# Matching a desired maximum zone-centre phonon frequency without LO shift within crystals of three elements

We search 11 crystals of three elements for a maximum zone-centre phonon frequency without LO shift of 528.10 cm⁻¹ within 10.00 cm⁻¹. The maximum zone-centre phonon frequency without LO shift of each candidate is calculated separately with PET-OMat-S in UPET 0.3.1. For all candidates, the mean atomic mass is known in advance, as listed below.

| candidate | structure | mean atomic mass (u) |
|---|---|---|
| MnCuB8 | C2/m | 20 |
| MnFe6Co | P4/mmm | 56 |
| Fe6CoPt | R-3m | 74 |
| CsV2P2 | I4/mmm | 59 |
| Ni3Ag3Sn2 | R3m | 92 |
| CrMoSe6 | Fm-3m | 78 |
| FeCoNi2 | P4mm | 58 |
| NiCu2Ag | P4/mmm | 73 |
| Ti3Al8Mo | Imm2 | 38 |
| Co2AuSn | P4/mmm | 108 |
| InNi2Bi | Pmn2_1 | 110 |

For crystals of three elements, earlier results link the mean atomic mass to the maximum zone-centre phonon frequency without LO shift. Those with a higher mean atomic mass mostly have a lower maximum zone-centre phonon frequency without LO shift. The search makes use of this trend. Candidate 1 is FeCoNi2. Its maximum zone-centre phonon frequency without LO shift is 279.22 cm⁻¹. Since the value is too low, MnCuB8 is taken next for its lower mean atomic mass of 20 u. The result is 889.96 cm⁻¹. A linear estimate from the last two results places the target near a mean atomic mass of 43 u. The closest remaining candidate is Ti3Al8Mo, at 38 u, which gives 357.44 cm⁻¹. By the search rule and the results so far, the wanted crystal should have a mean atomic mass from 20 u to 38 u. Among the untried candidates, none has a mean atomic mass in this range. The search therefore ends here. The closest result is 357.44 cm⁻¹, obtained for Ti3Al8Mo.